### The volume per atom of MgCdCo4O6 (P3m1) as a function of biaxial strain in the (0001) plane: search for the target value

The biaxial strain in the (0001) plane at which the volume per atom of MgCdCo4O6 (P3m1) reaches 12.934 Å³ within 0.010 Å³ is sought. It is determined by PBE calculations with VASP. The settings available for runs are limited to 0, +0.75, +1.5 and +2.25 %.

Starting at 0 %, the result is 12.647 Å³.
It is known that stretching a crystal usually gives it more volume. With the current value too low, +0.75 % was therefore chosen next, and 12.745 Å³ was obtained.
Linear estimation from the last two runs gives about +2.20 %. The run is made at +2.25 %, the closest available, with the result 12.931 Å³.
The target of 12.934 Å³ is thus met within the tolerance, and the search is concluded after three runs.